## Which of the crystals that contain cobalt has the wanted elastic constant C12

The question is which of 8 crystals that contain cobalt has an elastic constant C12 of 131.0 GPa to within 2.0 GPa. The elastic constant C12 is obtained candidate by candidate from MACE-MPA-0 calculations in MACE 0.3.16.

The following table gives the volume per atom of every candidate, as found in earlier calculations.

| candidate | volume per atom (Å³) |
|---|---|
| Co5Cu (P-3m1) | 11.068 |
| Al3FeCo4 (P4/mmm) | 11.658 |
| CoAg2Bi (Heusler) | 19.491 |
| Mn2CoCuSb2 (P-4m2) | 17.731 |
| CoNiRuSi6 (I4mm) | 13.819 |
| La2TiCoS6 (P4/mmm) | 19.790 |
| Mg2Co3Cu3C2 (P-4m2) | 11.200 |
| FeCo4CuS8 (F-43m) | 14.637 |

For crystals that contain cobalt, earlier results indicate that the volume per atom and the elastic constant C12 mostly move in opposite directions, with a larger volume per atom going with a lower elastic constant C12. We let this guide the search.

1. The first candidate is CoNiRuSi6, whose elastic constant C12 comes out at 118.3 GPa.
2. That is too low, so the next candidate should have a smaller volume per atom: Al3FeCo4, with 11.658 Å³, which gives 132.8 GPa.

We have therefore found the crystal in question and can stop here.